Among 17 crystals of space group Pmm2 that contain phosphorus, we seek one whose Young's modulus is 96.55 GPa, to within 8.00 GPa. Each candidate is calculated in turn with PET-OMat-S, using UPET 0.3.1. Earlier calculations provide the formation energy for every candidate. These values are collected below.

```
candidate    formation energy (eV/atom)
In6AsP5                         -0.2294
Ga4SbAs2P                       -0.2816
Cu3SbP                           0.0780
Al4SbAsP2                       -0.4302
ZnSiSbP                         -0.0466
TaNb3As2P2                      -0.7880
AlGaPN                          -0.5098
GaTlAsP                         -0.0689
AlGaBiP                         -0.1180
ZnSnSbP                         -0.0759
Al5GaAsP5                       -0.5664
TaWMo2P4                        -0.6624
In4Sb2PN                         0.0779
Al2In4As3P3                     -0.3201
In4BiSbP2                       -0.0793
Al3Ga3As2P4                     -0.4776
Al4Bi2SbP                       -0.0745
```

The choice is guided by a tendency seen in earlier results for crystals of space group Pmm2 that contain phosphorus: a higher formation energy mostly goes with a lower Young's modulus.

The first candidate is In4Sb2PN. Its Young's modulus comes out as 52.00 GPa.

This is too low, so a crystal with a lower formation energy is taken next: ZnSnSbP, with a formation energy of -0.0759 eV/atom. It gives 65.24 GPa.

Assuming a straight-line relation between the last two results, we arrive at a formation energy of about -0.4396 eV/atom. Taking Al4SbAsP2, at -0.4302 eV/atom the nearest remaining, we find 97.32 GPa.

This meets the requirement, and the search is complete after three runs.